At which pressure does the Fermi velocity of AlSb (R-3m) come to 13.396 ×10⁵ m/s, within 0.050 ×10⁵ m/s? The search answers this with TPSS calculations in VASP 6.6.1. Calculations are available only at 0, 2, 4 and 6 GPa.

Run 1 is at 6 GPa and gives 14.502 ×10⁵ m/s. The first run used an extreme setting. Its value was too high. Only settings on one side remain. The next run uses 4 GPa. It gives 14.187 ×10⁵ m/s. By a straight line through the last two results, the target lies at about -1.0 GPa. Of the available settings, 0 GPa is nearest. It yields 13.417 ×10⁵ m/s. This value is close enough to the target. The search is complete.